Among 11 crystals that contain antimony, we seek one with a volume per atom of 24.50 Å³ within 0.60 Å³. The volume per atom is calculated for one candidate at a time with MACE-MPA-0 in MACE 0.3.16.

The table below lists the previously known mean atomic mass of each candidate.

\begin{tabular}{lr}
\hline
candidate & mean atomic mass (u) \\
\hline
Mo3Sb2 (R-3m) & 106.3 \\
Li3V2SbO6 (C2/m) & 28.4 \\
AlInSb2N4 (P3m1) & 55.2 \\
Ga5SbP4 (Imm2) & 59.4 \\
AlGa4SbAs4 (Cm) & 72.7 \\
Mo2SbS2 (P2\_1/m) & 75.6 \\
CoSbO4 (I-4m2) & 40.8 \\
HfCu3Sb2 (P4mm) & 102.1 \\
In3Sb2As (P-3m1) & 110.5 \\
AlSb (wurtzite) & 74.4 \\
AlGa2SbAs2 (C2) & 73.0 \\
\hline
\end{tabular}

Within crystals that contain antimony, a higher mean atomic mass has mostly been found together with a larger volume per atom in previous results, and this observation informs which candidate is examined next.

For the first candidate, AlSb, the calculation yields 29.94 Å³. With the result too high, AlInSb2N4 is selected for its lower mean atomic mass (55.2 u). Its calculated value is 16.54 Å³. From a straight line through the last two results, a mean atomic mass of about 66.6 u is expected to meet the target. The remaining candidate nearest to this is AlGa4SbAs4, at 72.7 u, giving 24.72 Å³. This identifies the crystal sought, and no further candidates need to be examined.